**Matching a set longitudinal speed of sound: survey of crystals that contain selenium**

We require a crystal, from 9 crystals that contain selenium, whose longitudinal speed of sound is 3.1 km/s (tolerance 0.1 km/s). Each candidate is calculated in turn with LAMMPS 22 Jul 2025 at the Stillinger-Weber level. Values of volume per atom from earlier calculations are available for all candidates and are given here.

```
candidate,structure,volume per atom (Å³)
Zn2SeS,P3m1,21.425
Zn3CdHgSe5,Imm2,24.719
Zn3Cd3Se5S,P3m1,24.663
Cd6TeSe3S2,P2,26.615
Zn2Hg6Te6SeS,R3m,30.364
Zn7Se6S,Imm2,22.378
Zn6SeS5,P-4m2,20.328
Hg4Te3Se,Cm,32.247
Hg5Se2S3,Cm,26.276
```

In crystals that contain selenium, earlier calculations show the longitudinal speed of sound tending to be lower when the volume per atom is larger. Candidates are chosen with this in mind.

Zn3Cd3Se5S was calculated first and gives 4.4 km/s. The value exceeds the target. We therefore moved to Zn2Hg6Te6SeS, whose volume per atom is larger at 30.364 Å³, and obtained 3.1 km/s. This crystal fits the target, and the search stops here.